The question was which of 10 crystals of space group P4/mmm had a formation energy of -1.239 eV/atom, within 0.060 eV/atom. We calculated the formation energy one candidate at a time, with PBEsol in VASP. The table below lists the known mean atomic mass of each candidate.

\begin{tabular}{lr}
\hline
candidate & mean atomic mass (u) \\
\hline
BaNa4S2Br2 & 50.4 \\
NbCo2Ir & 100.7 \\
Mg2ZnCdO4 & 36.3 \\
HfCrN2 & 64.6 \\
Cs2GaTlCl6 & 75.3 \\
HgGeTeS & 108.2 \\
Nd2HgGeO6 & 65.8 \\
Na2AlInCl6 & 40.0 \\
HfTaB2 & 95.3 \\
RuWO5 & 52.1 \\
\hline
\end{tabular}

We relied on a trend seen in crystals of space group P4/mmm. Where the mean atomic mass was higher, the formation energy was mostly higher too. The next candidate was picked on that basis.

The search began with Mg2ZnCdO4, which gave -1.916 eV/atom. That was too low. So a crystal with a higher mean atomic mass came next: HfCrN2, with 64.6 u. It gave -1.257 eV/atom. The crystal matched the target. We stopped here.